### Choice of pressure for a target minimum optical phonon frequency in SnS2 (CdI2 type)

This entry determines, by LDA calculations in SIESTA, the pressure at which SnS2 (CdI2 type) attains a minimum optical phonon frequency of 219.9 cm⁻¹ within 0.7 cm⁻¹. Only the settings 0, 1.5, 3, 4.5 and 6 GPa are open to calculation.

I start at 1.5 GPa and obtain 210.7 cm⁻¹. That is too low, and one run does not show which way to go, so I make a second run at 4.5 GPa. It gives 217.8 cm⁻¹. The linear estimate through the last two points is 5.4 GPa. Taking the nearest available setting, 6 GPa, I obtain 221.3 cm⁻¹. I end the search without a match. Between 4.5 GPa and 6 GPa, two neighbouring settings, the result passes 219.9 cm⁻¹, yet both fall outside the tolerance. Of the two, 6 GPa comes closest with 221.3 cm⁻¹. Interpolating linearly, I place the target at about 5.4 GPa.